**Searching among crystals of space group P-1 that contain sulfur for a particular lattice parameter b**

Which of 11 crystals of space group P-1 that contain sulfur has a lattice parameter b of 7.298 Å, within 0.060 Å? I calculated the lattice parameter b with rev-vdW-DF2 in VASP 6.6.1, one candidate at a time. For every candidate, the mean atomic mass is already known:

```
candidate       mean atomic mass (u)
Hf4TiSnS12                        70
NbS2Br2                           63
Bi4Sb2Te3Se4S2                   123
NbS3                              47
Bi6Te3Se4S2                      134
Ge4Se3S                           70
Hg4Se3S                          134
Sb6Te3Se4S2                      100
Sn3Se2S4                          71
PbSnS2                            98
PdPtSe2S2                         87
```

In earlier results for crystals of space group P-1 that contain sulfur, a higher mean atomic mass is mostly paired with a larger lattice parameter b. I used that pattern to decide which candidate to try.

The search opens with Hf4TiSnS12, whose lattice parameter b turns out to be 6.845 Å.

The value is too low, so the next candidate has a higher mean atomic mass: PdPtSe2S2, at 87 u, giving 5.707 Å.

Against the rule of thumb, the result for PdPtSe2S2 drifted away from the target. The mean atomic mass alone does not decide, and I went on. Since the value is too low, I chose Bi6Te3Se4S2, with a mean atomic mass of 134 u, which is higher. The result is 7.332 Å.

So this is the crystal the search was meant to find.